Finding the biaxial strain in the (110) plane that gives AlRu (CsCl type) the Fermi velocity I want

To find the biaxial strain in the (110) plane at which AlRu (CsCl type) has a Fermi velocity of 5.78 ×10⁵ m/s (within 0.01 ×10⁵ m/s), I ran a series of r2SCAN calculations with the unnamed code. Keep in mind that the available settings are limited to -1.6, -0.8, 0, +0.8 and +1.6 %.

Starting at 0 %, the calculation yields 5.86 ×10⁵ m/s. That is higher than wanted. To find out in which direction to move, a second run was done at −0.8 %, with the result 5.92 ×10⁵ m/s. Drawing a straight line through the two most recent points puts the target near +1.07 %, so the next run is at +0.8 %, the closest setting available, and it yields 5.78 ×10⁵ m/s. The run at +0.8 % gives 5.78 ×10⁵ m/s, which satisfies the target, and the search ends after three runs.